The task is to find, among 12 films with (11-20) faces, one with a surface energy of 1.2 J/m², give or take 0.1 J/m². Each candidate is calculated in turn with PBE in VASP 6.6.1.

The mean nearest-neighbour distance of every candidate is known from previous calculations. Here they are.

| candidate | crystal structure | film | mean nearest-neighbour distance (Å) |
|---|---|---|---|
| TiMoCS(11-20) | P-6m2 | 4.8 Å | 2.16 |
| MgCdSe2(11-20) | P3m1 | 8.6 Å | 2.57 |
| MgO(11-20) | P6_3/mmc | 7.0 Å | 1.99 |
| LiNbO3(11-20) | R3c | 7.8 Å | 1.88 |
| TiSiC2(11-20) | R3m | 9.6 Å | 1.90 |
| Sb(11-20) | R-3m | 8.7 Å | 2.90 |
| NbMoCN(11-20) | P3m1 | 7.3 Å | 2.08 |
| Mg3ZnO4(11-20) | P3m1 | 4.9 Å | 1.92 |
| AlGaBiSb(11-20) | R3m | 9.0 Å | 2.71 |
| Ta2AsP(11-20) | P-6m2 | 5.0 Å | 2.55 |
| MgCd2SeS2(11-20) | P3m1 | 4.2 Å | 2.46 |
| BN(11-20) | wurtzite | 11.5 Å | 1.52 |

Past calculations on films with (11-20) faces point to a trend. A larger mean nearest-neighbour distance mostly comes with a lower surface energy. This guides the choice of candidates.

First up is BN(11-20), with a result of 2.2 J/m². That is too high, so the next candidate should have a larger mean nearest-neighbour distance. The choice is MgO(11-20), whose mean nearest-neighbour distance is 1.99 Å. It gives 1.2 J/m². The result for MgO(11-20) is 1.2 J/m², which meets the target of 1.2 J/m². The search needed two runs.